Determination of the biaxial strain in the (001) plane at which WMoO6 (P2_1/m) attains a prescribed band gap

The biaxial strain in the (001) plane at which the band gap of WMoO6 (P2_1/m) attains 1.068 eV, to within 0.040 eV, is to be determined. For this purpose, calculations are carried out with PBE using CP2K 2026.2. The structures used here had previously been relaxed with rVV10. The settings open to calculation are restricted to -2, -1, 0, +1 and +2 %.

The first run, at +1 %, gives 1.469 eV. The result lies above the target, and one run does not indicate the direction of change. A second run is therefore made at 0 %, giving 1.270 eV. If the last two runs are joined by a straight line, the target is reached at about -1.0 %. The nearest setting that can be used is -1 %, where the value is 1.058 eV. This is within the tolerance, and the search ends.